## Among crystals of space group I4/mmm, one crystal with the wanted longitudinal speed of sound

Among 12 crystals of space group I4/mmm, a crystal is sought whose longitudinal speed of sound is 5.684 km/s, within 0.100 km/s. Each candidate is calculated in turn with PBEsol, using the unnamed code. Known values of the mean atomic mass for the candidates are as follows.

| candidate | mean atomic mass (u) |
|---|---|
| LiAu8 | 175.86 |
| Nb2Ru | 95.63 |
| Al | 26.98 |
| TaNb2 | 122.25 |
| In | 114.82 |
| V7Cu | 52.52 |
| Nb7Ru | 93.93 |
| NbW8 | 173.74 |
| K2Na3Cl5 | 32.44 |
| Fe2Ni5Pd | 63.95 |
| Ti4CN2 | 33.07 |
| AgRu3 | 102.77 |

Among crystals of space group I4/mmm, a higher mean atomic mass has in earlier results mostly gone with a lower longitudinal speed of sound. The search makes use of this.

Starting with TaNb2, the result is 4.686 km/s. The value lies below the target. The next candidate has a lower mean atomic mass: Nb7Ru, at 93.93 u, which gives 5.657 km/s. This matches the target of 5.684 km/s within the tolerance, so the search is complete.